### Tuning the mean nearest-neighbour distance of ZrHf (WC type) through the biaxial strain in the (0001) plane

The task is to find the biaxial strain in the (0001) plane at which ZrHf (WC type) has a mean nearest-neighbour distance of 3.0934 Å, to within 0.0008 Å, using calculations with LDA in SIESTA. The set of possible settings is fixed: runs can be made at -1, 0, +1 and +2 %, but not at any other value.

As a starting point we take 0 %, and the result is 3.0907 Å. This is too low, and from a single run we cannot tell which way to go, so we make a second run at +2 %. It gives 3.0769 Å. The direction was wrong, so we move to the other side, to −1 %. The result is 3.0929 Å. Since the value now falls within the tolerance, no further runs are needed, and the search finishes after three runs.